The goal is an in-plane stress of -0.76 GPa for Si5Sn (P3m1), within 0.20 GPa, by adjusting the biaxial strain in the (0001) plane. The runs below were done with LDA in GPAW 26.7.0. Only the following settings can be run: -1, -0.5, +0.5 and +1 %.

At +0.5 % the result is 0.86 GPa.
Here it helps to recall that more stretching needs more tensile stress. The value is currently too high, so the next run uses -1 % and gives -1.87 GPa.
From a straight line through the two most recent results, the target should be at about -0.39 %. The run at -0.5 %, as close as possible to that, gives -0.89 GPa.
This result is close enough to -0.76 GPa, and the search ends after three runs.